## Tuning the mean nearest-neighbour distance of CdHgTeS (Pmm2) through the biaxial strain in the (001) plane

Our question concerns CdHgTeS (Pmm2): what biaxial strain in the (001) plane brings its mean nearest-neighbour distance to 2.697 Å, give or take 0.001 Å? To find out, we run PBE calculations in VASP. The set of possible settings is fixed: runs can be made at -1, -0.5, 0, +0.5 and +1 %, but not at any other value.

As a starting point we take 0 %, and the result is 2.701 Å. Since the value is too high and stretching a crystal usually moves its atoms apart, there is no need to test settings on the other side. The next run, at -1 %, produces 2.695 Å.

If we draw a straight line through the two most recent results, it meets the target near -0.67 %. We therefore run at -0.5 %, the closest setting we can use, and get 2.698 Å. This lies within the tolerance of the target, so the search ends here.

The table below lists every run described above, in the order in which it was carried out.

```
strain (%)  mean nearest-neighbour distance (Å)
0                                         2.701
-1                                        2.695
-0.5                                      2.698
```